# Picking a crystal by band gap from among crystals of four elements

Among 11 crystals of four elements, we are looking for one with a band gap of 9.4 eV, within 0.3 eV. We compute the band gap for one crystal after another, using HSE06@PBE in GPAW 26.7.0. These calculations use structures that were relaxed with a different method, r2SCAN. For every candidate we already know the mean atomic mass, listed below.

| candidate | mean atomic mass (u) |
|---|---|
| BaSrZr2O6 (Fm-3m) | 50 |
| CaY4CdSe8 (F-43m) | 81 |
| ZnGePbSe4 (I-4) | 94 |
| HfSnPb2O6 (Pmm2) | 81 |
| HfSi2GeO8 (C222) | 36 |
| Cs2NaAlF6 (Fm-3m) | 43 |
| Rb2NaAlF6 (Fm-3m) | 33 |
| SrCaZr2O6 (I-42m) | 41 |
| Cd2PbTe2Se (Imm2) | 128 |
| Si2GeSn3O12 (P2) | 38 |
| CsAlBr2Cl2 (R3m) | 65 |

To choose the next candidate, we lean on earlier results for crystals of four elements, which show that those with a higher mean atomic mass mostly have a smaller band gap.

We begin with BaSrZr2O6. The calculation gives 5.1 eV. With the value below the target, Rb2NaAlF6 is tried next for its lower mean atomic mass of 33 u. The result is 9.5 eV. That matches the target of 9.4 eV, and we can stop after two runs.